# Finding the pressure that gives SiC (wurtzite) the mean nearest-neighbour distance we want

Here we're looking for the pressure that gives SiC (wurtzite) a mean nearest-neighbour distance of 1.83 Å, within 0.01 Å. The calculations are done with SCAN in VASP. The runs are limited to 0, 5, 10 and 20 GPa, with nothing in between.

We start at 0 GPa and get 1.88 Å.

We know that pressure usually brings the atoms closer together. With the current value too high, the sensible next step is 10 GPa, and that gives 1.86 Å.

The linear estimate from the last two runs puts the target at about 25.0 GPa. At 20 GPa, the nearest option, we get 1.83 Å.

That's within the tolerance of the target, so we can stop here.